# Which of the gallium-doped crystals that contain zinc has the wanted substitution energy?

Out of 11 gallium-doped crystals that contain zinc, we wanted the one whose substitution energy is -0.64 eV, give or take 0.08 eV. Each candidate was calculated in turn with PBEsol, using VASP 6.6.1. We already have the change in volume per atom of each candidate from previous calculations. They are:

```
candidate	crystal structure	defect	change in volume (%)
CaZn2O3	P3m1	Ga-doped, cell of 24 atoms	1.088
Hf2ZnCuSi4	P-4m2	Ga-doped, cell of 32 atoms	0.198
Zn4BeTe4Se	R3m	Ga-doped, cell of 30 atoms	1.312
ZnCd3Te4	P-43m	Ga-doped, cell of 32 atoms	1.360
Zn3Cd3TeS5	P3m1	Ga-doped, cell of 36 atoms	1.328
ZnCuAgSiTe4	I-4	Ga-doped, cell of 32 atoms	0.248
Zn3Al2S6	R3	Ga-doped, cell of 33 atoms	1.262
Mg2Zn4Se3S3	P3m1	Ga-doped, cell of 36 atoms	1.214
YZn	CsCl type	Ga-doped, cell of 32 atoms	0.049
ZnNi2O4	I4_1/a	Ga-doped, cell of 28 atoms	0.147
Mg4ZnO5	R-3m	Ga-doped, cell of 40 atoms	1.313
```

Earlier results for gallium-doped crystals that contain zinc show that those with a larger change in volume per atom mostly have a higher substitution energy. That gives a sensible way to choose which candidate to try.

1. Starting with Ga-doped ZnCd3Te4, the calculated substitution energy is 0.83 eV.
2. The value is too high. Going to a smaller change in volume per atom leads to Ga-doped ZnCuAgSiTe4 at 0.248 %, which gives -0.72 eV.

This is close enough to the target of -0.64 eV, so the search ends here, after two runs.